This entry records a search over strain along [001] under uniaxial stress for YAlO3 (Pnma). The target is a volume per atom of 10.499 Å³, within 0.010 Å³, and each run is a PET-OMat-S calculation in UPET 0.3.1. The available runs cover -2, -1, 0, +1 and +2 % and nothing in between.

My first calculation is at +1 %. It gives 10.477 Å³.

With the value too low, I used what is known from physics: stretching a crystal usually gives it more volume. That pointed me to +2 %, and the run gave 10.525 Å³.

No available setting hits the target of 10.499 Å³ within the tolerance. It lies between the results of +1 % and +2 %, which are next to each other. Of these two, +1 % comes closest, giving 10.477 Å³. By a straight line between them, the target would be reached at about +1.5 %.